### Looking for the share of Nb replaced by Ti that gives TaNb3O8 (Pmmm) the wanted volume per atom

We want the volume per atom of TaNb3O8 (Pmmm) at 12.16 Å³, within 0.05 Å³, and need the share of Nb replaced by Ti that gets us there. Method: MACE-MPA-0, program: MACE. The available settings are limited to 0, 33.3, 66.7 and 100 %, and the answer must be sought among these.

The first run, at 66.7 %, gives 11.49 Å³. Too low so far. To see which direction helps, a second run at 0 %: 12.19 Å³. That matches 12.16 Å³ within the tolerance. Search finished. For the record, interpolation between runs puts exactly 12.16 Å³ at about 2.9 %.